Among 10 films that contain silicon, I looked for one with an ionisation energy of 5.071 eV, within 0.090 eV, calculating one at a time with PBE in VASP.

Earlier calculations already give the band gap of every candidate, listed below.

```
candidate        crystal structure             film  band gap (eV)
SiC(11-20)                wurtzite  4.6 Å, H-capped           3.69
TiSiO4(010)                   Cmmm            9.5 Å           0.58
Si2N2O(110)                 Cmc2_1            4.7 Å           3.30
Si5PbC6(10-10)                P31m            9.6 Å           1.51
Ga2SiTe(11-20)                P3m1            6.2 Å           0.55
SiO2(001)                 P4_12_12           12.4 Å           3.68
Si3GeC4(010)                    Cm            7.1 Å           0.34
ZnAg2SiSe4(100)                I-4           15.0 Å           1.06
Si3Sn(11-20)                  P3m1  6.1 Å, H-capped           1.98
Sc2Si2O7(110)                 C2/m           10.3 Å           4.05
```

Earlier results for films that contain silicon show that those with a larger band gap mostly have a higher ionisation energy as well, so I used that to guide the choice.

Si5PbC6(10-10) came first and gave 5.838 eV. With the result too high, Ga2SiTe(11-20) came next because of its smaller band gap (0.55 eV). It gave 4.985 eV. That matches the target of 5.071 eV, so the search among the crystals ended here after two runs.